The question here is at which biaxial strain in the (0001) plane the density of HfFe2MoSb2 (R3m) reaches 10.046 g/cm³, within 0.008 g/cm³. Calculations with PBEsol in VASP are used to answer it. Only the settings 0, +0.5, +1 and +1.5 % were available for the runs.

At +1.5 %, the first run yields 9.992 g/cm³. It is known that stretching a crystal usually lowers its density. With the present value too low, the next run therefore uses +1 %, which yields 10.047 g/cm³.

With this value inside the tolerance, the search is complete after two runs. An interpolation between the runs puts exactly 10.046 g/cm³ at about +1.009 %.